The question is which of 11 crystals that contain hafnium has a bulk modulus of 107.10 GPa, to within 5.00 GPa. To answer it, we calculate the bulk modulus candidate by candidate, using PET-OMAD-S in UPET.

Here is the formation energy for each candidate, as found in earlier calculations:

\begin{tabular}{lrr}
\hline
candidate & structure & formation energy (eV/atom) \\
\hline
HfMoAs2 & Imm2 & -0.66 \\
HfN & zinc blende & -1.60 \\
Hf2Si4Ge3C3 & P3m1 & 0.06 \\
HfNb2Si6 & C222 & -0.63 \\
HfTiMo2C4 & C2/m & -0.52 \\
Hf4C3N & Cmmm & -1.31 \\
HfTi & P4/mmm & 0.08 \\
Hf2TiB6 & R-3m & -1.05 \\
Zr2Hf3TiC3N3 & P31m & -1.31 \\
ZrHf3Ga2 & Fmm2 & -0.46 \\
HfTaC2 & R3m & -0.19 \\
\hline
\end{tabular}

To choose well, we use what earlier results show for crystals that contain hafnium, namely that a higher formation energy mostly comes with a lower bulk modulus.

The first candidate is HfN, which gives 194.12 GPa.

Too high. So we look for a higher formation energy and choose HfMoAs2, at -0.66 eV/atom. Its result is 159.09 GPa.

Since the result is too high, the next candidate should have a higher formation energy. We take HfTaC2 (-0.19 eV/atom) and get 189.51 GPa.

This time the rule of thumb did not work: the result for HfTaC2 moved away from the target. Other things besides the formation energy matter, and the search goes on. We are above the target, which points to a higher formation energy. The next candidate is HfTi, with a formation energy of 0.08 eV/atom, and it gives 91.36 GPa.

If we draw a straight line through the last two results, the target falls at a formation energy of about 0.04 eV/atom. The closest remaining candidate is Hf2Si4Ge3C3 (0.06 eV/atom), which gives 108.61 GPa.

That is the crystal we wanted. The search ends here.